Formation energy among crystals of three elements

Among 10 crystals of three elements, which one has a formation energy of -0.837 eV/atom, within 0.100 eV/atom? Calculations with PBEsol in SIESTA 5.4.2 check one candidate at a time.

Earlier calculations provide the volume per atom. The table shows it for each candidate.

\begin{tabular}{lr}
\hline
candidate & volume per atom (Å³) \\
\hline
HfV3O8 (C2/m) & 10.3 \\
ScAlO3 (C2/m) & 10.4 \\
ZrAu4S4 (I-42m) & 22.1 \\
Pb5Te4S (I4/mmm) & 32.3 \\
CaCuO2 (P4/mmm) & 11.6 \\
NbRuO4 (Cmmm) & 11.1 \\
Ga4InN5 (R3m) & 12.3 \\
TiFe2Sn (Heusler) & 13.3 \\
Ca3Cd2Hg (P-3m1) & 25.3 \\
CaAg2S2 (P-3m1) & 20.1 \\
\hline
\end{tabular}

The rule for crystals of three elements is simple. A larger volume per atom mostly comes with a higher formation energy. So volume per atom guides the search. Start with TiFe2Sn. The result is -0.287 eV/atom. That is too high. So a crystal with a smaller volume per atom is next: HfV3O8, with 10.3 Å³. It gives -2.844 eV/atom. A linear estimate from the last two results gives a volume per atom of about 12.7 Å³. The closest remaining candidate is Ga4InN5 (12.3 Å³). Its result is -0.573 eV/atom. Linear estimate for the volume per atom: about 12.1 Å³. Nearest remaining candidate: CaCuO2, with 11.6 Å³. Result: -1.917 eV/atom. Result: no crystal found. The runs so far and the search rule place the volume per atom between 11.6 Å³ and 12.3 Å³. No untried candidate lies in that range. The closest value came from Ga4InN5, with -0.573 eV/atom.